### Target ionisation energy of NaCl (rock salt) and the corresponding thickness of a film with (110) faces

An ionisation energy of 6.80 eV, within 0.01 eV, was sought for NaCl (rock salt) by varying the thickness of a film with (110) faces. All runs were performed with MS2 in VASP. Before the present calculations, all structures had been relaxed using PBE. Results can be obtained at 4, 8.1, 12.1 and 16.1 Å, and at no other settings.

At 12.1 Å, the first calculation yielded 6.52 eV. As the value was too low and the direction of change was not yet known, a second run was made at 16.1 Å. It gave 6.51 eV.

The change moved away from the target. A run at 8.1 Å, on the opposite side, gave 6.59 eV. The last step went in the right direction but not far enough, so the next run was made further on, at 4 Å. It gave 6.80 eV. This result is within the tolerance, so the search was concluded.